My question here is simple: what biaxial strain in the (010) plane brings the volume per atom of In8AsP7 (Cm) to 25.753 Å³, give or take 0.050 Å³? To find out, I ran r2SCAN calculations in VASP 6.6.1. Only the following settings could be computed: -3, -2, -1 and 0 %.

I began with 0 %, which gives 26.063 Å³.

So far the value was too high. It is well established that stretching a crystal usually gives it more volume, so the next setting to try was -2 %, and it gave 25.394 Å³.

Fitting a straight line to the last two runs points to about -0.9 %. The nearest setting, -1 %, gives 25.720 Å³.

This is within the tolerance, so the search is over.